### Finding the share of Si replaced by Sn that gives SiGe (zinc blende) a chosen density

The question here is which share of Si replaced by Sn sets the density of SiGe (zinc blende) to 3.95 g/cm³, within 0.08 g/cm³, and we answer it with SOGGA11 calculations in VASP. The available settings are 0, 25, 50, 75 and 100 %, and no others.

The first run, at 100 %, gives 5.53 g/cm³. A first result above the target at the outermost setting leaves only one direction open. The search therefore turns to 75 % and finds 5.27 g/cm³.

The last step goes the right way but not far enough, so we continue to 25 % and obtain 4.48 g/cm³. Continuing in the same direction, we calculate at 0 % and get 3.94 g/cm³. This lies within the tolerance of the target, so the search ends.